### Finding a crystal with a target density among crystals of space group R3

Among 12 crystals of space group R3, we look for a density of 5.195 g/cm³ within 0.080 g/cm³, calculating one candidate after another with rigid-ion Morse in LAMMPS 22 Jul 2025.

The mean atomic masses of the candidates, known in advance, are:

```json
[
  {"candidate": "MgZnSi2O6", "mean atomic mass (u)": 24},
  {"candidate": "CaSc2ZrO6", "mean atomic mass (u)": 32},
  {"candidate": "MgZnGe2O6", "mean atomic mass (u)": 33},
  {"candidate": "ZrTiNi2O6", "mean atomic mass (u)": 35},
  {"candidate": "Cr3FeO6", "mean atomic mass (u)": 31},
  {"candidate": "Mg2TiGeO6", "mean atomic mass (u)": 27},
  {"candidate": "ZrMn2SnO6", "mean atomic mass (u)": 42},
  {"candidate": "Ti2AlCuO6", "mean atomic mass (u)": 28},
  {"candidate": "MgTi2NiO6", "mean atomic mass (u)": 27},
  {"candidate": "SrTiFe2O6", "mean atomic mass (u)": 34},
  {"candidate": "AlCuSn2O6", "mean atomic mass (u)": 42},
  {"candidate": "MgZnSn2O6", "mean atomic mass (u)": 42}
]
```

In earlier results for crystals of space group R3, the mean atomic mass and the density mostly rose together, with a higher mean atomic mass matching a higher density. This informs which candidate comes next.

The calculation for AlCuSn2O6, the first candidate, yields a density of 6.799 g/cm³. Too high. The next choice is Cr3FeO6, whose mean atomic mass of 31 u is lower, and its result is 5.245 g/cm³. This is within the tolerance, so this crystal is the one sought.